We determine the pressure for which the density of AlB7P8 (P-6m2) comes to 2.44 g/cm³, within 0.02 g/cm³, by a sequence of calculations with PBE+D3(BJ) in Quantum ESPRESSO. At settings other than 0, 1.5, 3, 4.5 and 6 GPa, no runs could be done.

At 1.5 GPa, the first calculation yields 2.36 g/cm³. It is known that pressure raises the density. With the current value too low, the search therefore moves to 4.5 GPa, where the result is 2.51 g/cm³.

By a linear estimate based on the last two runs, the target lies at about 3.1 GPa. The next run is therefore at 3 GPa, with the result 2.44 g/cm³. The result therefore agrees with the target of 2.44 g/cm³ within the tolerance, and no further run is needed.